This experiment searches 13 crystals that contain copper for a maximum atomic spin moment of 4.557 μB, allowing 0.200 μB either way. Each candidate is calculated separately with PBE, using CP2K. Structural relaxation was not part of these runs. It had been done before, with PBEsol. For each candidate, the table lists the density of states near the Fermi level obtained in earlier calculations.

```
candidate    structure  DOS within 0.2 eV of the Fermi level (states/eV per atom)
FeCoCu            P3m1                                                        1.1
MnCu2SnSe4       I-42m                                                        0.2
CrIn2FeCu4        R-3m                                                        1.8
TiCu         CsCl type                                                        1.8
Mn2CuAgAs2       P-4m2                                                        0.6
ZrCu         CsCl type                                                        1.3
CoCu5AgPt         Pmm2                                                        0.9
BaYCrCuO5         P4mm                                                        0.3
Fe2Ni2CuPt3       Pmmm                                                        0.8
FeCu2MoSb2        P4mm                                                        1.4
Fe5CoCuPt       P4/mmm                                                        0.8
CuGeO3             R-3                                                        1.2
Sr2CuWO6         Fm-3m                                                        0.2
```

Earlier results for crystals that contain copper show that those with a higher density of states near the Fermi level mostly have a smaller maximum atomic spin moment. This guides the choice of the next candidate.

The first candidate is FeCu2MoSb2, with a maximum atomic spin moment of 0.000 μB.

Since the value is too low, the next crystal should have a lower density of states near the Fermi level. The choice is MnCu2SnSe4, at 0.2 states/eV per atom, and it yields 4.573 μB.

That is within the tolerance, so this is the crystal the search was meant to find.